Screening crystals of space group P6_3/mmc that contain oxygen by density

Among 10 crystals of space group P6_3/mmc that contain oxygen, one with a density of 4.100 g/cm³ (tolerance 0.200 g/cm³) is sought. Each candidate is calculated separately, PBEsol in GPAW.

The mean atomic mass is already known for every candidate:

| candidate | mean atomic mass (u) |
|---|---|
| Cs3AgO | 105 |
| SnO2 | 50 |
| LaLuO3 | 72 |
| RbO | 51 |
| SiO2 | 20 |
| Ba3Nb2PbO9 | 63 |
| NaAlO2 | 20 |
| GeO2 | 35 |
| LuAlO3 | 50 |
| CO2 | 15 |

In earlier results for crystals of space group P6_3/mmc that contain oxygen, mean atomic mass and density mostly rise together: a higher mean atomic mass goes with a higher density. The next candidate is chosen on that basis.

Run 1, CO2: 2.325 g/cm³. Too low. GeO2, whose mean atomic mass is 35 u, is higher in mean atomic mass and gives 2.699 g/cm³. Below target. Next is RbO, with a higher mean atomic mass of 51 u: 4.107 g/cm³. That is within the tolerance around the target of 4.100 g/cm³, so this crystal is the answer. The search took three runs.